Reaching a chosen volume per atom in Sc4AlN5 (I4/mmm) by adjusting pressure

For Sc4AlN5 (I4/mmm), we search for the pressure that yields a volume per atom of 10.56 Å³, allowing a deviation of 0.02 Å³. Each trial is a calculation with PBE in the unnamed code. The settings available for the runs are limited to 0, 2.5, 5, 7.5 and 10 GPa.

The search opens with a run at 0 GPa, and the result is 10.98 Å³. The result up to this point is too high. It is known that pressure lowers the volume per atom, so the setting has to be shifted accordingly, and with 5 GPa the calculation gives 10.72 Å³. If the last two results are joined by a straight line, the target falls at about 8.1 GPa. The closest setting on offer is 7.5 GPa, which gives 10.61 Å³. The previous step moved toward the target without reaching it. We therefore continue to 10 GPa, where the result is 10.50 Å³. In the end, no setting qualifies. The target of 10.56 Å³ falls between the results for the adjacent settings 7.5 GPa and 10 GPa, and both lie outside the tolerance. The closest result belongs to 7.5 GPa, namely 10.61 Å³, and linear interpolation between the two indicates that the target would be met at about 8.6 GPa.